## How the strain along [0001] under uniaxial stress sets the maximum zone-centre phonon frequency without LO shift of MgZnO2 (R-3m)

Suppose we need the maximum zone-centre phonon frequency without LO shift of MgZnO2 (R-3m) to be 541.09 cm⁻¹, to within 0.50 cm⁻¹. At which strain along [0001] under uniaxial stress does that happen? Calculations with PBEsol in VASP 6.6.1 can tell us. Before you choose, check which settings are available. The calculations exist only for -3, -2, -1 and 0 %.

Starting at −1 %, the result is 538.31 cm⁻¹. The value is too low. To learn which way to move, we need a second point, so we run at −2 % and get 540.99 cm⁻¹. This result is close enough to the target of 541.09 cm⁻¹, and the search stops here after two runs.